Search among crystals that contain tin for a target mean nearest-neighbour distance

Among 11 crystals that contain tin, we looked for a mean nearest-neighbour distance of 3.112 Å to within 0.030 Å, calculating one candidate at a time with PBE in VASP.

The mean atomic mass was already known for every candidate and is listed below.

\begin{tabular}{lrr}
\hline
candidate & structure & mean atomic mass (u) \\
\hline
NiCuSn2 & P-6m2 & 89.91 \\
SrZnPdSn2 & I-4m2 & 99.37 \\
CuAgAu2Sn2 & Cmcm & 133.80 \\
Sn5Te4Se & C2/m & 118.29 \\
CaLi4HgSn2 & R-3m & 63.23 \\
LaNbSn2O6 & C2/m & 56.52 \\
Si4GeSn3 & Pm & 67.64 \\
Si3Ge4Sn3 & Cm & 73.09 \\
SiSn3O8 & C2/m & 42.68 \\
KScSn2O6 & Pmm2 & 41.75 \\
GeSnSb2Se5 & Cm & 92.19 \\
\hline
\end{tabular}

Among crystals that contain tin, a higher mean atomic mass had mostly gone with a larger mean nearest-neighbour distance in earlier results, and we chose candidates accordingly.

First calculated was GeSnSb2Se5, with a mean nearest-neighbour distance of 2.691 Å. The value was below the target. We moved to a higher mean atomic mass and took Sn5Te4Se (118.29 u), which gave 3.126 Å. This crystal met 3.112 Å, which ended the search after two runs.